Calculations with optB88-vdW in CP2K 2026.2 are used to locate the share of Hf replaced by Zr at which the band gap of HfO2 (P4_2/nmc) equals 4.594 eV to within 0.030 eV. Lattice parameters and atomic positions were fixed at the values from a PBEsol relaxation. Runs are available only at 0, 25, 50, 75 and 100 %.

We begin at 100 % and obtain 4.133 eV.

The first result, obtained at the outermost setting, is under the target. All remaining settings therefore lie in one direction, and the next run, with 75 %, gives 4.258 eV.

A straight line through the last two runs reaches the target at about 8 %. The nearest available setting, 0 %, gives 4.782 eV.

From the last two runs, a straight line places the target at roughly 27 %, so the nearest available setting, 25 %, is run next and gives 4.578 eV.

The value falls inside the tolerance, and the search ends here.